Target strain normal to the plane of InAlSb2 (Cm): scan over biaxial strain in the (010) plane

The strain normal to the plane of InAlSb2 (Cm) was to be brought to 1.18 %, within 0.10 %, by choice of the biaxial strain in the (010) plane. The runs used PET-MAD-S 1.6 in UPET. Runs were possible only at the following settings: -1.5, -0.75, +0.75 and +1.5 %.

The search began at -0.75 %, which gave 0.55 %.
The next setting, -1.5 %, was chosen on the side indicated by the fact that a crystal that is stretched in a plane usually gets thinner across it, as the value so far was too low. It gave 1.12 %.
With this the target was reached within the tolerance. The search took two runs in total.